Among 12 crystals of three elements, a crystal with an effective hole mass of 1.3 mₑ, within 0.1 mₑ, is sought. Candidates are calculated one after another with LDA (VWN), using FLEUR. All calculations used structures that had previously been relaxed with PBEsol.

The table below lists the band gap of each candidate, as obtained in earlier calculations.

```
candidate	structure	band gap (eV)
CsPbBr3	cubic perovskite	1.39
TlPbI3	cubic perovskite	1.07
CsGeBr3	cubic perovskite	0.36
KNaSe	P4/nmm	1.87
LiBC	P6_3/mmc	0.79
Zn5HgS6	P3m1	0.83
SiSn3O8	C2/m	1.33
CaLiH3	cubic perovskite	0.93
Zr3Ge3N8	R-3m	1.08
NaScO2	I4_1/amd	3.42
Zn5PbS6	P3m1	0.49
CaMg2Bi2	P-3m1	0.48
```

In earlier results for crystals of three elements, the effective hole masses and band gaps mostly rise together: a larger band gap goes with a larger effective hole mass. The search draws on this.

The search starts with CsPbBr3, for which the calculation gives 0.1 mₑ.

This is below the target, so a crystal with a larger band gap is taken next. The choice is NaScO2, whose band gap is 3.42 eV, and it gives 1.3 mₑ.

The result matches the target of 1.3 mₑ within the tolerance, so this crystal is the one sought, found after two runs.